We ask at which biaxial strain in the (010) plane the volume per atom of Al3InAs4 (Amm2) reaches 24.102 Å³, within 0.020 Å³. SevenNet-l3i5+D3(BJ) calculations in SevenNet answer this. Calculations are available only at -1.5, -1, -0.5 and 0 %.

We start at 0 %. This gives 24.239 Å³. The current result is too high. It is known that stretching a crystal usually gives it more volume. The search therefore moves to -1 %, which gives 23.957 Å³. A straight line through the last two runs reaches the target at about -0.49 %. The nearest available setting is -0.5 %. It gives 24.097 Å³. This value is close enough to 24.102 Å³. The search is complete after three runs.

Below, the runs appear in the order in which they were carried out.

\begin{tabular}{lr}
\hline
strain (\%) & volume per atom (Å³) \\
\hline
0 & 24.239 \\
-1 & 23.957 \\
-0.5 & 24.097 \\
\hline
\end{tabular}